## Identifying a crystal with a prescribed formation energy among crystals that contain zinc

Calculations with PET-OMAD-S in UPET are used to find, among 16 crystals that contain zinc, a crystal with a formation energy of −0.8151 eV/atom, within 0.0300 eV/atom. The candidates are treated one at a time.

Previous calculations have established the mean nearest-neighbour distance of each candidate. The table below presents these values.

| candidate | mean nearest-neighbour distance (Å) |
|---|---|
| VZn3 (Cu3Au type) | 2.66 |
| ZrZnCu2S4 (I-42m) | 2.30 |
| SrZn2Ag2 (I4/mmm) | 2.72 |
| ZnS (R3m) | 2.32 |
| Zn3Sb (Cu3Au type) | 2.94 |
| Ta2ZnMo (Heusler) | 2.75 |
| ZnPtGe2 (P-3m1) | 2.54 |
| ZnHgS2 (Cm) | 2.39 |
| Zn4Te2SeS (R3m) | 2.46 |
| ZnHg3S4 (Cm) | 2.43 |
| Zn2Hg2Te3Se (R3m) | 2.64 |
| MgZnCu6 (P4/mmm) | 2.55 |
| ZnAl2Se4 (Ama2) | 2.39 |
| Cu2ZnSnS4 (I-42m) | 2.30 |
| MgZnAg6 (P4/mmm) | 2.83 |
| Zn2InAuSe4 (I-42m) | 2.49 |

As earlier results for crystals that contain zinc show, those with a larger mean nearest-neighbour distance mostly have a higher formation energy as well, and this relationship informs the order in which candidates are examined.

As the first candidate, Zn3Sb is calculated, yielding a formation energy of 0.1602 eV/atom. This value is too high, so a crystal with a smaller mean nearest-neighbour distance is considered next: ZnS, whose mean nearest-neighbour distance is 2.32 Å. It gives −0.8287 eV/atom. The result matches the target of −0.8151 eV/atom within the tolerance, so this crystal is identified as the one sought.